Using SevenNet 0.13.0 with SevenNet-0, we calculate the maximum zone-centre phonon frequency without LO shift of 11 crystals that contain iridium one at a time, until one reaches 254.44 cm⁻¹ within 10.00 cm⁻¹.

We already know the mean atomic mass of each crystal, and the table gives these values.

| candidate | structure | mean atomic mass (u) |
|---|---|---|
| CaMnIrP2 | I-4m2 | 69.8 |
| Al4NiAgIr2 | Cmmm | 82.4 |
| Al6Cu4IrRu | P2/m | 59.1 |
| YIr2Si2 | I4/mmm | 105.9 |
| Al4NiPtIr2 | Pm | 93.3 |
| Cu7Ir | P-6m2 | 79.6 |
| IrSb3 | Im-3 | 139.4 |
| Al8Cu3Ir | C2 | 49.9 |
| PtIrWMo | Pmm2 | 166.8 |
| CuIr | WC type | 127.9 |
| KInIr | half-Heusler | 115.4 |

For crystals that contain iridium, earlier results suggest a simple trend: the mean atomic mass and the maximum zone-centre phonon frequency without LO shift tend to move in opposite directions, so a higher mean atomic mass mostly means a lower maximum zone-centre phonon frequency without LO shift. We let this trend guide the search.

1. We begin with KInIr, which gives 168.66 cm⁻¹.
2. We are below the target, and a crystal with a lower mean atomic mass comes next: Cu7Ir, at 79.6 u. Its result is 247.95 cm⁻¹.

This crystal is the one we were looking for, so the search ends here.